# Search for a specified effective electron mass among crystals that contain tin

Which of 10 crystals that contain tin has an effective electron mass of 0.442 mₑ, to within 0.009 mₑ? To answer this, the effective electron mass is calculated for individual candidates in turn, using GLLB-SC in GPAW. Prior to these calculations, all structures were relaxed with PBE. Earlier calculations provide the band gap for each candidate. These values are given in the following table.

| candidate | structure | band gap (eV) |
|---|---|---|
| Si9SnC2 | P3 | 1.1 |
| Si4Ge5Sn | Cm | 0.6 |
| Li2ZnSnSe4 | I-4 | 2.8 |
| GeSnO4 | P-42_1m | 2.5 |
| MgSnPb4Se4S2 | P2/m | 0.5 |
| BaZr2SnO6 | P4/mmm | 5.3 |
| HfSn3O8 | Pmmm | 3.5 |
| SiGeSn2C4 | P3m1 | 2.2 |
| MgSnP2 | I-42d | 2.4 |
| SnO2 | P3_121 | 4.3 |

Within crystals that contain tin, earlier results show a larger effective electron mass for most of those with a larger band gap. This serves as a guide in choosing among the candidates. The first candidate is MgSnPb4Se4S2, whose effective electron mass comes out as 0.224 mₑ. Since the result falls short of the target, the next candidate should have a larger band gap. This is MgSnP2 (2.4 eV), which gives 0.186 mₑ. The calculation for MgSnP2 runs against the rule of thumb, moving the result away from the target. Other influences besides the band gap must be present. The search continues. To raise the result, the next crystal has a larger band gap: SnO2, at 4.3 eV. Its calculation gives 0.440 mₑ. This is the crystal that was sought, and the search ends.